Picking a crystal with a set volume per atom from crystals with the rock-salt structure

The aim is to find, among 10 crystals with the rock-salt structure, a crystal with a volume per atom of 40.51 Å³ within 0.70 Å³. Candidates are calculated one after another with PET-OMat-S+D3(BJ) in UPET 0.3.1. The known values of the mean atomic mass for all candidates are as follows.

| candidate | mean atomic mass (u) |
|---|---|
| CdS | 72.23 |
| MgO | 20.15 |
| LiF | 12.97 |
| CaO | 28.04 |
| RbBr | 82.69 |
| SrS | 59.84 |
| NaBr | 51.45 |
| YN | 51.46 |
| NaF | 20.99 |
| CaSe | 59.52 |

Earlier results indicate that, for crystals with the rock-salt structure, the volume per atom is mostly larger where the mean atomic mass is higher. The choice of candidates follows this pattern.

Calculating CaO first gives a volume per atom of 13.77 Å³. Too low. A higher mean atomic mass should help, so CdS (72.23 u) comes next and yields 19.97 Å³. The value falls short of the target, so the next choice is RbBr, whose mean atomic mass is higher at 82.69 u. Its result is 40.89 Å³. This is the crystal that was sought, and no further candidates need to be checked.